The question is at which pressure the isotopically pure lattice thermal conductivity at 300 K of Al2GaN3 (P4/nmm) reaches 24.7 W/(m K), within 1.0 W/(m K). Calculations with PET-OMAD-S in UPET 0.3.1 answer it. Values can be obtained at 0, 5, 10 and 20 GPa, but not in between.

Starting at 20 GPa, the value is 41.0 W/(m K). Too high a result at the end of the range leaves only one direction open. The first run gave such a result. The next run therefore uses 10 GPa. It yields 29.4 W/(m K).

By a linear estimate from the last two runs, the target lies at about 5.9 GPa. The next run is at 5 GPa, the closest setting. It gives 24.5 W/(m K). This is within the tolerance. The search ends here.

For reference, the runs are listed below in the order in which they were made.

| pressure (GPa) | lattice thermal conductivity at 300 K, single isotopes (W/(m K)) |
|---|---|
| 20 | 41.0 |
| 10 | 29.4 |
| 5 | 24.5 |